Finding the thickness of a film with (110) faces that gives Ti2Ag (I4/mmm) a chosen surface energy

The goal here is to find the thickness of a film with (110) faces at which Ti2Ag (I4/mmm) has a surface energy of 2.167 J/m², within 0.008 J/m². We answer this with LDA, using SIESTA. Keep in mind that the settings are fixed in advance. Only 4, 8.1, 12.1 and 16.1 Å can be used.

As a starting point, we take 8.1 Å. The result is 2.308 J/m². The value is above the target. With only one run, the direction is not yet known, so we try 4 Å next, which gives 2.164 J/m². This meets the tolerance, and the search finishes.